Target: a density of 16.5 g/cm³, give or take 0.4 g/cm³. Candidates: 15 crystals that contain tungsten. Method: MACE-MPA-0 in MACE, one crystal per run. The mean atomic mass is known for all candidates. Here it is:

```
candidate,mean atomic mass (u)
W2TeO9 (Cmmm),53
Pd2W3Si4 (C2/m),97
TaWSi2 (P4/mmm),105
W3MoO12 (P4),52
ZrWO5 (Amm2),51
NiW3 (Cu3Au type),153
VW2Si4Ge2 (Cm),75
W2C (CdI2 type),127
Al3WN4 (P-6m2),40
YTaW4 (F-43m),168
Sr2WO5 (Pnma),55
WSiSn (Cmcm),110
Sr2WO4 (I4/mmm),60
Co7W (Pmm2),75
CoWSi2Ge2 (P4/mmm),74
```

The choice is guided by earlier results for crystals that contain tungsten, in which a higher mean atomic mass mostly meant a higher density.

Sr2WO4 first. Its density is 6.8 g/cm³. Since that is too low, we pick a crystal with a higher mean atomic mass, namely NiW3 at 153 u. It gives 17.3 g/cm³. Too high, so we go to a lower mean atomic mass: W2C (127 u), which gives 16.6 g/cm³. So this is the crystal we were looking for.